Screening crystals of space group P6_3/mmc that contain carbon by Young's modulus

Among 9 crystals of space group P6_3/mmc that contain carbon, we look for a Young's modulus of 175.0 GPa with a tolerance of 6.0 GPa. The Young's modulus of each candidate is calculated with PBEsol in GPAW, one at a time. Earlier calculations give the volume per atom of each candidate, as listed below.

```
candidate  volume per atom (Å³)
C                         5.622
HfC                      14.602
TiAlMo2C2                11.894
AlW3C2                   12.317
ZrC                      14.981
ScAl3C3                  11.530
TiNb2AlC2                12.821
Ti3SiC2                  11.776
Ti3GaC2                  12.254
```

Earlier results for crystals of space group P6_3/mmc that contain carbon show that those with a larger volume per atom mostly have a lower Young's modulus. This rule guides the choice of the next candidate.

First, Ti3GaC2 is calculated. The result is a Young's modulus of 322.6 GPa. Too high. Following the rule of thumb, we pick TiNb2AlC2, with a larger volume per atom of 12.821 Å³. The result is 331.5 GPa. Here the rule of thumb fails. The result for TiNb2AlC2 moved away from the target, so the volume per atom is not the whole story. We keep searching. To lower the result, we choose a larger volume per atom. The candidate HfC (14.602 Å³) gives 198.2 GPa. Linear estimate from the last two results: volume per atom about 14.912 Å³. The nearest remaining candidate, ZrC at 14.981 Å³, gives 172.2 GPa. This matches the target of 175.0 GPa within the tolerance, so this crystal is the one we are looking for.